**Search over thickness of a film with (001) faces for a target net spin moment per atom in Co (fcc)**

We search for the thickness of a film with (001) faces at which the net spin moment per atom of Co (fcc) reaches 1.73 μB within 0.01 μB, using PBEsol calculations in Quantum ESPRESSO. The available settings are limited to 5.2, 6.9, 8.7 and 10.4 Å.

Our starting point is 5.2 Å, with a result of 1.81 μB. Since the first run starts from the edge of the range and gives too high a value, the search can only move one way. The run with 8.7 Å follows and gives 1.73 μB. The search therefore ends after two runs, since the result falls within the tolerance.